Sought: the biaxial strain in the (0001) plane at which the band gap of AlGaIn2O6 (R3) reaches 2.00 eV, within 0.02 eV. This is answered by calculations with AM05 in SIESTA. Prior to these calculations, all structures had been relaxed with PBEsol. No settings other than -2, -1, 0, +1 and +2 % are available for runs.

At 0 %, the first result is 2.11 eV.

This is too high. With one run, the direction is not yet known, so a second run is made at +2 %, giving 1.85 eV.

The last two runs, joined by a straight line, point to about +0.8 %. At +1 %, the nearest available, 1.99 eV is obtained.

The target of 2.00 eV is met within the tolerance. The search is complete after three runs.